The search asks which of 11 crystals that contain arsenic has a band gap of 2.140 eV, within 0.060 eV. The band gap is calculated with mBJ in VASP 6.6.1, one candidate at a time. The geometries come from an earlier relaxation with r2SCAN and were kept as they were for the present calculations. The known mean atomic masses of the candidates are given in the table that follows.

| candidate | structure | mean atomic mass (u) |
|---|---|---|
| CaVAsO6 | Cm | 29.1 |
| MgZnSn2As4 | I-42m | 78.3 |
| Al2GaB2As5 | Imm2 | 52.0 |
| Al3Ga3SbAs5 | Cm | 65.5 |
| Ag3AsSe3 | R3c | 90.8 |
| InAs | Pa-3 | 94.9 |
| ScPdAs | half-Heusler | 75.4 |
| Mg2GeSnAsP3 | P1 | 51.0 |
| Al4As3P | I-42m | 45.5 |
| MgZnSn2As4 | Aem2 | 78.3 |
| Al8Sb3As2P3 | Pm | 51.5 |

Since earlier results for crystals that contain arsenic show that those with a higher mean atomic mass mostly have a smaller band gap, the mean atomic mass served as a guide in choosing the next candidate.

Calculating Al3Ga3SbAs5 first yields a band gap of 1.310 eV. Being below the target, this calls for a lower mean atomic mass. The next candidate is therefore Al4As3P, whose mean atomic mass of 45.5 u leads to 2.115 eV. That result matches the target of 2.140 eV, so this crystal is the one that was sought.